**Finding the biaxial strain in the (111) plane that gives BaB6 (Pm-3m) a chosen volume per atom**

My aim was to find the biaxial strain in the (111) plane for which the volume per atom of BaB6 (Pm-3m) comes to 10.6 Å³ with an accuracy of 0.1 Å³. I did this with revPBE+D3(BJ) in CP2K. The settings available to me were -1.5, 0, +1.5 and +3 %, and no others.

For a starting point I chose 0 %. This gave 10.8 Å³. The value so far was too high. Since stretching a crystal usually gives it more volume, I moved to -1.5 %, which gave 10.6 Å³. The result is within the tolerance, which ended the search after two runs.